The task is to find which of 11 crystals of space group I4/mmm that contain palladium comes to a Fermi velocity of 4.586 ×10⁵ m/s, allowing 0.300 ×10⁵ m/s. The candidates are calculated with r2SCAN in the unnamed code, one at a time. From previous calculations, the volume per atom is known for all of the candidates. These values are collected in the table.

```
candidate  volume per atom (Å³)
MgPd3                     15.24
CuPd2                     13.81
Pd3Pt                     14.98
Cu3Pd                     12.39
NbPd2                     15.90
Ti2Pd                     15.93
Ag3Pd                     16.60
Au3Pd                     16.82
Pd3Mo                     14.79
Au2Pd                     16.61
TaPd3                     15.18
```

Earlier results for crystals of space group I4/mmm that contain palladium show that those with a larger volume per atom mostly also have a higher Fermi velocity. This was used to guide the choice of candidates.

Pd3Pt is calculated first, with a result of 2.655 ×10⁵ m/s. The result lies below the target, so Ti2Pd is tried next, as its volume per atom is larger (15.93 Å³). It gives 4.448 ×10⁵ m/s. Ti2Pd meets the target with 4.448 ×10⁵ m/s, after two runs.